## Search among crystals of space group P-6m2 by density

Calculations with MACE-MPA-0 in MACE are made, candidate by candidate, to find which of 14 crystals of space group P-6m2 reaches a density of 9.88 g/cm³ within 0.30 g/cm³. For every candidate, the mean atomic mass is available in advance, as listed here.

<table>
<tr><th>candidate</th><th>mean atomic mass (u)</th></tr>
<tr><td>NiPdRu2Si2</td><td>70.6</td></tr>
<tr><td>Nb4MoC2N3</td><td>53.4</td></tr>
<tr><td>In2Ni3Sn</td><td>87.4</td></tr>
<tr><td>TaW4C5</td><td>97.6</td></tr>
<tr><td>Ni3AgBi</td><td>98.6</td></tr>
<tr><td>Mn3Fe3Ge2</td><td>59.7</td></tr>
<tr><td>MgCuS2</td><td>38.0</td></tr>
<tr><td>LuGaIn2O6</td><td>57.0</td></tr>
<tr><td>Ta3NbC4</td><td>85.5</td></tr>
<tr><td>ZrWN2</td><td>75.8</td></tr>
<tr><td>Co2Pd</td><td>74.8</td></tr>
<tr><td>BaLiBi</td><td>117.8</td></tr>
<tr><td>Co3Ge2</td><td>64.4</td></tr>
<tr><td>Al3Cu</td><td>36.1</td></tr>
</table>

Earlier results for crystals of space group P-6m2 show that those with a higher mean atomic mass mostly have a higher density. For crystals of space group P-6m2, this is used to guide the choice.

For ZrWN2, the first candidate, a density of 11.38 g/cm³ is obtained. As the last value lies above the target, Co3Ge2, with a lower mean atomic mass of 64.4 u, follows. It yields 8.21 g/cm³. A straight line through the last two results puts the target at a mean atomic mass of about 70.4 u. Of the remaining candidates, NiPdRu2Si2 comes nearest (70.6 u) and gives 9.13 g/cm³. By linear estimate, the target corresponds to a mean atomic mass of about 75.7 u. The next candidate is therefore Co2Pd, whose mean atomic mass is 74.8 u. It gives 9.84 g/cm³. This result is close enough to 9.88 g/cm³, and the crystal is taken as the one sought. In total, four runs were made.